## Crystals that contain bismuth screened for density

Which of 14 crystals that contain bismuth has a density of 7.047 g/cm³, within 0.100 g/cm³? The density is calculated with PBE+D3 in VASP, one candidate at a time.

The mean atomic mass is known for every candidate. It is given below:

| candidate | mean atomic mass (u) |
|---|---|
| BaBiS2F (P4/nmm) | 85.89 |
| LaIn2BiO6 (P-3m1) | 67.35 |
| BiSbTe3 (R3m) | 142.71 |
| CaAuBi (half-Heusler) | 148.68 |
| BiHS (P4/nmm) | 80.68 |
| NaBi (P4/mmm) | 115.98 |
| BiTeCl (P6_3mc) | 124.01 |
| RbBi (P4/mmm) | 147.22 |
| InBi (P4/nmm) | 161.90 |
| NaBiCl2F2 (P4mm) | 56.81 |
| AgBiSe2 (R-3m) | 118.70 |
| BiSb (P2_1/m) | 165.37 |
| Bi2Te (P-3m1) | 181.85 |
| LiBi (P4/mmm) | 107.96 |

Among crystals that contain bismuth, those with a higher mean atomic mass mostly have a higher density. We use this trend to choose the next candidate.

BiHS is calculated first and gives 7.946 g/cm³. Above target. We move to a lower mean atomic mass and calculate NaBiCl2F2, at 56.81 u. This gives 5.243 g/cm³. A straight line through the last two results puts the target at a mean atomic mass of about 72.74 u. Of the remaining candidates, LaIn2BiO6 comes nearest, at 67.35 u. It gives 7.141 g/cm³. Its result lies within the tolerance of the target value, 7.047 g/cm³. This crystal is the one sought.